The task is to find, among 13 crystals of space group Imm2, a crystal whose minimum direct gap is 1.3 eV, within 0.1 eV. Each candidate is calculated in turn with r2SCAN+D3(BJ) as implemented in GPAW. The geometries were taken from a preceding relaxation with PBE.

For all candidates, the mean atomic mass is known in advance, as given in the following table.

| candidate | mean atomic mass (u) |
|---|---|
| Al2Ga3As3P2 | 55.0 |
| AlGaTlP3 | 65.7 |
| Al5Sb2As2P | 55.9 |
| GaIn2AsP2 | 72.7 |
| AlGa4P5 | 46.1 |
| Al2GaAsP2 | 43.4 |
| CaZn2TeS2 | 60.4 |
| Mg3ZnO4 | 25.3 |
| MgZn2TeS2 | 57.8 |
| Zn2CdTeS2 | 72.5 |
| Li3SiC2 | 12.2 |
| Al3Ga2As3P2 | 50.7 |
| AlGa2As3 | 65.2 |

Among crystals of space group Imm2, a higher mean atomic mass has mostly gone together with a smaller minimum direct gap in earlier results, and the choice of candidates is guided by this.

Starting with MgZn2TeS2, we obtain a minimum direct gap of 1.7 eV. The value exceeds the target, so we turn to a higher mean atomic mass and calculate AlGaTlP3 (65.7 u), which yields 1.1 eV. A straight line through the last two results puts the target at a mean atomic mass of about 63.1 u. Of the crystals left, AlGa2As3 comes nearest, with 65.2 u, and gives 1.1 eV. With the result below the target, we continue with CaZn2TeS2, whose mean atomic mass is lower at 60.4 u. It gives 1.3 eV. No further crystals need to be examined, since this one meets the target within the tolerance.